The question addressed here is at which biaxial strain in the (0001) plane the density of Mo4Te2Se3S3 (P3m1) reaches 6.66 g/cm³, within 0.01 g/cm³, and it is answered by PBE+D3(BJ) calculations in GPAW 26.7.0. Calculations are available only at 0, +0.8, +1.6 and +2.4 %, so the answer can be given only in terms of these settings.

Starting at 0 %, the first run returns 6.83 g/cm³. It is established that stretching a crystal usually lowers its density. As the value found up to this point is too high, the search continued at +0.8 %, where the calculation gave 6.74 g/cm³.

A linear estimate based on the last two runs puts the target near +1.51 %. Since the closest setting available is +1.6 %, the run is made there, with a result of 6.66 g/cm³. This falls within the tolerance around the target of 6.66 g/cm³, so the search closes after three runs.